The question addressed is which share of Cl replaced by Br brings the lattice parameter c of CoCl3 (P6_3/mcm) to 5.9227 Å, within 0.0200 Å. Answers are obtained from rev-vdW-DF2 calculations carried out in VASP 6.6.1. Within this study, a crystal can be evaluated at 0, 16.7, 66.7, 83.3 and 100 % only.

The initial setting is 66.7 %. This gives 5.8003 Å.

The value is too low. Since one run alone does not indicate the direction, a further calculation is performed at 16.7 %. It yields 5.6531 Å.

The previous step proved to be in the wrong direction, and a run at 100 %, on the opposite side, returns 5.9106 Å.

With this result inside the tolerance, the search is complete after three runs.